This section follows a search through 14 crystals of space group I4_1/a for a shear modulus of 29 GPa, with a tolerance of 3 GPa, where each candidate was calculated in turn with PET-OMAD-S in UPET 0.3.1.

Earlier calculations give the volume per atom of every candidate, and these values are collected in the following table.

\begin{tabular}{lr}
\hline
candidate & volume per atom (Å³) \\
\hline
NaReO4 & 13.98 \\
NiAu2O4 & 11.59 \\
BiAsO4 & 12.75 \\
ZrHfO4 & 10.98 \\
BaMoO4 & 16.45 \\
BaWO4 & 16.54 \\
GeSnO4 & 10.37 \\
SrWO4 & 14.42 \\
SnSiO4 & 9.76 \\
HfGeO4 & 10.22 \\
SrWSe4 & 28.56 \\
CaMoSe4 & 26.25 \\
ZrSiO4 & 9.77 \\
YAsO4 & 11.67 \\
\hline
\end{tabular}

Since earlier results for crystals of space group I4_1/a mostly pair a larger volume per atom with a lower shear modulus, candidates were chosen with this in mind.

The first calculation, for SnSiO4, gives a shear modulus of 70 GPa.

The value is too high, which points to a crystal with a larger volume per atom, and BaWO4, whose volume per atom is 16.54 Å³, yields 24 GPa.

The two most recent results, joined by a straight line, point to a volume per atom near 15.80 Å³, and BaMoO4, with 16.45 Å³ the closest of those left, gives 24 GPa.

As the result falls short of the target, SrWO4, with a smaller volume per atom of 14.42 Å³, is calculated next and gives 30 GPa.

This is the crystal the search was looking for, so no further candidates were examined.